Worked exercise: searching films with (111) faces for a given surface energy

Calculations with EAM in LAMMPS 22 Jul 2025, one candidate at a time, are used to find which of 11 films with (111) faces has a surface energy of 2.1 J/m², within 0.1 J/m².

Before the search, we gather the mean nearest-neighbour distance of each candidate from earlier calculations into a table.

```
candidate   crystal structure    film  mean nearest-neighbour distance (Å)
Ag(111)                   fcc   4.7 Å                                2.843
TaAg3(111)         Cu3Au type   7.2 Å                                2.814
AgAu3(111)         Cu3Au type   9.4 Å                                2.788
Cu(111)                   fcc  16.4 Å                                2.541
TiAg3(111)         Cu3Au type   4.7 Å                                2.794
Ru(111)                   fcc  17.6 Å                                2.714
MgAg3(111)         Cu3Au type   9.4 Å                                2.853
Al(111)                   fcc   7.0 Å                                2.859
Fe3Ni(111)         Cu3Au type  10.0 Å                                2.448
Cu3Au(111)         Cu3Au type  11.0 Å                                2.588
FeNi3(111)         Cu3Au type  10.2 Å                                2.491
```

Earlier calculations on films with (111) faces show that the surface energy mostly decreases as the mean nearest-neighbour distance increases. This rule, which we apply only to films with (111) faces, guides the choice. We start with Ru(111). The calculation gives 2.7 J/m². The result is above the target. The next candidate should have a larger mean nearest-neighbour distance, so we take Al(111) (2.859 Å) and obtain 0.9 J/m². From a straight line through the last two results we estimate a mean nearest-neighbour distance of 2.762 Å. The nearest candidate left is AgAu3(111), with 2.788 Å, giving 0.9 J/m². At this point the search stops without a match. From the results so far and the rule that guided the search, the crystal we want should have a mean nearest-neighbour distance between 2.714 Å and 2.788 Å, yet none of the untried candidates falls in that range. The closest result came from Ru(111), with 2.7 J/m².